Matching a prescribed elastic constant C13 within a set of crystals that contain zinc

Calculations with MACE-MPA-0 in MACE are used, one candidate at a time, to find which of 9 crystals that contain zinc has an elastic constant C13 of 27 GPa to within 3 GPa.

For each candidate, the mean nearest-neighbour distance is already known from earlier calculations and is given in the following table.

```
candidate           mean nearest-neighbour distance (Å)
Zn2SiSnO6 (R-3)                                   1.946
ZnGa2SnO6 (P-6m2)                                 2.010
CaZn3O4 (I-42m)                                   2.041
BaLaZn2Ge2 (P-6m2)                                2.822
CaZnO2 (P-6m2)                                    2.180
ZnBe3O4 (I-42m)                                   1.709
ZnPbSeS (P3m1)                                    2.544
Zn2Cd2SO3 (P4/mmm)                                2.221
BaSrZn2Ge2 (P-6m2)                                2.856
```

Earlier results for crystals that contain zinc show that those with a larger mean nearest-neighbour distance mostly have a lower elastic constant C13. This guides the choice among the candidates.

For Zn2SiSnO6, the first candidate, the elastic constant C13 comes out as 86 GPa.

Too high a result points to a larger mean nearest-neighbour distance, and Zn2Cd2SO3, at 2.221 Å, is calculated next, yielding 65 GPa.

A straight line through the last two results puts the target at a mean nearest-neighbour distance of about 2.719 Å. Of the candidates left, BaLaZn2Ge2 comes nearest at 2.822 Å, and it gives 28 GPa.

The tolerance is satisfied, which identifies this crystal as the one the search was looking for.